Dependence of the band gap of AsI3 (R-3) on pressure

Calculations with r2SCAN+D3(BJ) in GPAW 26.7.0 are used to find the pressure that gives AsI3 (R-3) a band gap of 2.05 eV, with a tolerance of 0.02 eV. Runs are available at 0, 1, 2 and 4 GPa and at no intermediate or further settings.

A first run at 4 GPa results in 1.94 eV. With the first run at the edge of the range giving too low a value, the search could only move in one direction. 2 GPa was therefore used next and gave 2.06 eV. This meets the target within the tolerance. The search stops here, with two runs made in total.